## How the biaxial strain in the (0001) plane sets the volume per atom of NbSi5Ge3C3 (P3m1)

The task: find the biaxial strain in the (0001) plane at which NbSi5Ge3C3 (P3m1) has a volume per atom of 16.56 Å³, give or take 0.05 Å³. Calculations with PBE, run in Quantum ESPRESSO 7.5, will answer it. Keep in mind that runs can only be done at the following settings: 0, +1.2, +2.4 and +3.6 %.

Starting at 0 %, the result is 15.98 Å³.

So far the value is too low. Since stretching a crystal usually gives it more volume, the next setting should lie on the side this points to, so we try +1.2 %. It gives 16.21 Å³.

Since the last step helped but did not go far enough, we continue to +2.4 %, which yields 16.46 Å³.

The last step went the right way but not far enough, so we go further, to +3.6 %. This gives 16.73 Å³.

Here no available setting hits the target. Between +2.4 % and +3.6 %, two neighbours, the results fall on either side of 16.56 Å³, and both miss the tolerance. The nearest result comes from +2.4 %: 16.46 Å³. A straight-line estimate puts the target at about +2.8 %.